Calculations with PET-OMat-S in UPET were run to find the pressure that brings the mean nearest-neighbour distance of RuWCN (P-6m2) to 2.1362 Å, within 0.0010 Å. Calculations can only be run at 0, 3, 6, 9 and 12 GPa.

At 0 GPa, the first run gives 2.1522 Å. It is known that pressure usually brings the atoms closer together. As the current value is too high, the next setting is 3 GPa, and it gives 2.1465 Å. According to a straight line through the last two runs, about 8.4 GPa should meet the target. The run at 9 GPa, the closest setting, gives 2.1363 Å. This lies within the tolerance, and the search ends here.

For reference, the complete set of runs is tabulated here in chronological order.

| pressure (GPa) | mean nearest-neighbour distance (Å) |
|---|---|
| 0 | 2.1522 |
| 3 | 2.1465 |
| 9 | 2.1363 |